## Tuning the volume per atom of BaTe (rock salt) by biaxial strain in the (110) plane

For BaTe (rock salt), the biaxial strain in the (110) plane is adjusted until the volume per atom comes to 41.7 Å³, within 0.1 Å³. The volume per atom is calculated with PET-OMat-S+D3(BJ) in UPET 0.3.1. Runs are available only at -2, -1, 0, +1 and +2 %.

The search starts at +2 %. The result is 43.9 Å³. So far the result is too high. Because stretching a crystal usually gives it more volume, the search moved to +1 %. That run gave 43.3 Å³. A linear estimate from the last two runs puts the target near -1.7 %. The closest setting is -2 %, which gives 41.7 Å³. The target of 41.7 Å³ is reached within the tolerance. The search ends here after three runs.